At which biaxial strain in the (010) plane does the density of TiSiN2O (Cc) come to 2.78 g/cm³, within 0.01 g/cm³? We settle this by calculations with PBEsol in GPAW. Calculations are available only at the following settings: -1.2, 0, +1.2 and +2.4 %.

We begin at −1.2 % and obtain 2.84 g/cm³. With the result too high, we can rely on a simple physical fact: stretching a crystal usually lowers its density. The setting that this suggests next is +1.2 %, and it gives 2.78 g/cm³. This is close enough to 2.78 g/cm³ to end the search, which took two runs in total.